**Ba2ZrSnO6 (P4/mmm): biaxial strain in the (100) plane required for a given maximum zone-centre phonon frequency without LO shift**

We seek the biaxial strain in the (100) plane that brings the maximum zone-centre phonon frequency without LO shift of Ba2ZrSnO6 (P4/mmm) to 752 cm⁻¹, within 7 cm⁻¹, using PBEsol calculations in VASP 6.6.1. Runs can be made only at -1.5, 0, +1.5 and +3 %.

At 0 %, the first run gives 704 cm⁻¹. The result falls short of the target. To find the direction, a second run is made at +1.5 %, giving 655 cm⁻¹. The last two runs, joined by a straight line, put the target near −1.5 %. Run at −1.5 %, the closest available: 757 cm⁻¹. The result lies within the tolerance around the target 752 cm⁻¹. The search stops after three runs.

Summary of runs in the sequence carried out:

| strain (%) | max. phonon at Γ, no LO shift (cm⁻¹) |
|---|---|
| 0 | 704 |
| 1.5 | 655 |
| −1.5 | 757 |